## A worked example: setting the surface energy of Ti2N (rutile) through the thickness of a film with (100) faces

Our question concerns Ti2N (rutile): for which thickness of a film with (100) faces is its surface energy equal to 2.91 J/m², within a tolerance of 0.01 J/m²? We answer it by calculation, using UPET 0.3.1 with PET-MAD-S 1.6. Only the settings 5, 7.4, 9.9 and 12.4 Å are available for the calculations.

A first calculation is made at 5 Å. The result is 2.83 J/m².

With the first run at an end of the range and its result too low, the remaining candidates lie on one side. 7.4 Å is run next and gives 2.91 J/m².

With this result the target is met within the tolerance. In total the search required two runs.